To find the pressure that brings the Drude plasma energy of CoSi2 (fluorite) to 6.93 eV (tolerance 0.02 eV), we ran a series of r2SCAN calculations in the unnamed code. Only the settings 0, 5, 10, 15 and 20 GPa are accessible in the present set of runs.

Starting from 15 GPa, we obtain 6.84 eV. This is too low. Since one run does not show which direction to take, a second run was made at 20 GPa, giving 6.92 eV. Since this result is within the tolerance, no further runs were needed. In total, the search took two runs.